**Exercise: choosing among crystals of space group Cm by maximum zone-centre phonon frequency without LO shift**

Exercise: which of 13 crystals of space group Cm has a maximum zone-centre phonon frequency without LO shift of 284.8 cm⁻¹, within 30.0 cm⁻¹? The maximum zone-centre phonon frequency without LO shift is calculated with PET-OMat-S in UPET 0.3.1, one candidate at a time. The mean atomic mass of each candidate is already known:

| candidate | mean atomic mass (u) |
|---|---|
| Sn4Se3S5 | 72.67 |
| AlB3AsN3 | 22.04 |
| NbSiSnC | 62.93 |
| Mg4CdO5 | 28.96 |
| Ta2NbAsO10 | 49.27 |
| YSc4InN6 | 38.97 |
| AlB4P5 | 22.51 |
| SiGe3Sn2 | 80.57 |
| GaInS3 | 56.14 |
| TaNb3Bi2As2 | 128.43 |
| Al4SbAs2P | 51.31 |
| Al5GaP5N | 31.13 |
| HfTaSi3Ge | 86.05 |

Earlier results for crystals of space group Cm show mean atomic mass and maximum zone-centre phonon frequency without LO shift mostly moving in opposite directions: a higher mean atomic mass, a lower maximum zone-centre phonon frequency without LO shift. The next candidate is chosen accordingly.

Calculating SiGe3Sn2 first yields a maximum zone-centre phonon frequency without LO shift of 357.1 cm⁻¹.

The result is above the target, so we move to a higher mean atomic mass and take HfTaSi3Ge, at 86.05 u. Result: 403.4 cm⁻¹.

HfTaSi3Ge goes the wrong way, contrary to the rule of thumb. So mean atomic mass is not the whole story. We go on. To bring the value down, we choose a higher mean atomic mass. TaNb3Bi2As2 has 128.43 u and gives 268.4 cm⁻¹.

This is the one looked for. It agrees with 284.8 cm⁻¹ within the tolerance.